# Lattice parameter c of SiS2 (I-42d) as a function of pressure

The question is: what pressure brings the lattice parameter c of SiS2 (I-42d) to 8.983 Å, to within 0.010 Å? The calculations use rSCAN in GPAW 26.7.0. Runs can be done at 0, 1.5, 3 and 6 GPa, and at no other setting.

Run 1 is at 0 GPa and gives 8.700 Å. The result of the first run, made at the edge of the range of settings, was below the target. This leaves settings on one side only. Of these, 3 GPa is run next, with the result 8.819 Å. A linear estimate from the last two runs puts the target near 7.1 GPa. We use the closest available setting, 6 GPa. It gives 8.979 Å. The result meets the target of 8.983 Å within the tolerance. The search stops here.

For reference, the runs described so far are given below in the order of calculation.

```
pressure (GPa)  c (Å)
0               8.700
3               8.819
6               8.979
```